Screening of crystals that contain indium for a target band gap

A search is made among 11 crystals that contain indium for a band gap of 1.6 eV, within 0.1 eV. One candidate at a time is calculated, with TPSS in VASP 6.6.1. Prior to these calculations, all structures had been relaxed with PBEsol.

The mean atomic mass of each candidate is already known and is listed below.

```
candidate            mean atomic mass (u)
InAlSb2 (Pmc2_1)                    96.33
AlInAsP (Pmn2_1)                    61.92
InMo3Se3 (P6_3/m)                   91.37
Al3GaIn2P6 (P31m)                   47.18
Ga3In3Sb2N4 (P3m1)                  71.10
Y3AlIn2N6 (P31m)                    50.62
Ga3In2As4P (I-4m2)                  76.95
In2AsP (Cm)                         83.88
Al3In2As5 (C2)                      68.52
Ga4In4Sb5As3 (Pmm2)                 98.23
AlGaIn2O6 (R3)                      42.23
```

Previous results for crystals that contain indium indicate that a higher mean atomic mass mostly comes with a smaller band gap. Candidates were chosen with this in mind.

1. The search starts with Ga4In4Sb5As3, for which a band gap of 0.0 eV is obtained.
2. Too low. Next comes Y3AlIn2N6, whose mean atomic mass is lower (50.62 u). Result: 0.7 eV.
3. Below target, so the next candidate has a lower mean atomic mass: AlGaIn2O6 at 42.23 u, giving 2.2 eV.
4. A linear estimate from the last two results places the target near a mean atomic mass of 45.59 u. The closest remaining candidate, Al3GaIn2P6 at 47.18 u, gives 1.6 eV.

The crystal sought has been found.